Finding the strain along [111] under uniaxial stress that gives ZrCu (CsCl type) a chosen mean nearest-neighbour distance

We look for the strain along [111] under uniaxial stress that brings the mean nearest-neighbour distance of ZrCu (CsCl type) to 2.8225 Å, within 0.0007 Å, using MEAM calculations in LAMMPS 22 Jul 2025. Runs are possible only at the following settings: 0, +1.5, +3 and +4.5 %.

The search starts at +3 %, which gives 2.8120 Å. The value is below the target, but one run cannot show the direction. At +4.5 % the result is 2.8072 Å. The last two runs give a linear estimate of about -0.3 %. At 0 %, the nearest available setting, the result is 2.8221 Å. The result is close enough to 2.8225 Å, and the search is complete after three runs.